# Search over strain along [111] under uniaxial stress for a target volume per atom in Zn2CuAu (Heusler)

At what strain along [111] under uniaxial stress does the volume per atom of Zn2CuAu (Heusler) come to 14.724 Å³, within 0.005 Å³? To answer this, we carried out SevenNet-l3i5 calculations with SevenNet. Runs could be performed only at -2, -1, 0, +1 and +2 %.

At 0 %, the first calculation yields 14.776 Å³. Our value is too high. We know that stretching a crystal usually gives it more volume, so the next setting to try is −2 %, and it yields 14.726 Å³. This value is close enough to the target of 14.724 Å³, and no further runs are needed.